Controlling the density of Ni2BrN (P3m1) by pressure

Calculations with PBEsol in VASP serve to find the pressure that brings the density of Ni2BrN (P3m1) to 7.25 g/cm³, to within 0.04 g/cm³. Calculations are available only at 0, 5, 10, 15 and 20 GPa, so the answer must be chosen from these settings.

In the first run, at 0 GPa, the value obtained is 6.37 g/cm³. It is known that pressure raises the density. The present value is too low, so the search moves to 10 GPa and obtains 6.85 g/cm³. A linear estimate from the last two results puts the target at about 18.3 GPa, so the run is made at 20 GPa, the closest setting available, and gives 7.24 g/cm³. With this result inside the tolerance, the search stops.